## Selecting from crystals that contain rhenium by their formation energies

The search concerns 14 crystals that contain rhenium, and the goal is a formation energy of -0.867 eV/atom, within 0.020 eV/atom. With PBE+D3(BJ) in the unnamed code, the candidates are calculated one at a time.

Each candidate has a mean nearest-neighbour distance known from earlier calculations. These values appear in the following table.

| candidate | mean nearest-neighbour distance (Å) |
|---|---|
| NbReSe2S2 (P3m1) | 2.4667 |
| VReMo2S8 (P-6m2) | 2.3826 |
| TiReS4 (P-6m2) | 2.4033 |
| NbReS4 (P-6m2) | 2.4247 |
| Re2WMo2S10 (Cm) | 2.3801 |
| ReMoSe2S2 (P3m1) | 2.4372 |
| ReSeS (P3m1) | 2.4502 |
| TaReTe2S2 (P-6m2) | 2.5971 |
| Hf2ReWSe3S5 (Pm) | 2.4718 |
| Re2W3Se5S5 (Cm) | 2.4276 |
| TaReS4 (P-6m2) | 2.4240 |
| ReMoTe2S2 (P3m1) | 2.5054 |
| Re4Se3S5 (P3m1) | 2.4396 |
| Re2Se3S (P-6m2) | 2.4831 |

In the search that follows, one guide is the trend seen earlier for crystals that contain rhenium: where the mean nearest-neighbour distance is larger, the formation energy is mostly higher as well.

The search starts with ReMoSe2S2. Its formation energy is -0.548 eV/atom.

Being too high, the value points to a smaller mean nearest-neighbour distance. Accordingly, VReMo2S8 (2.3826 Å) is calculated next, giving -0.860 eV/atom.

This crystal is the one sought, and the search ends after two runs.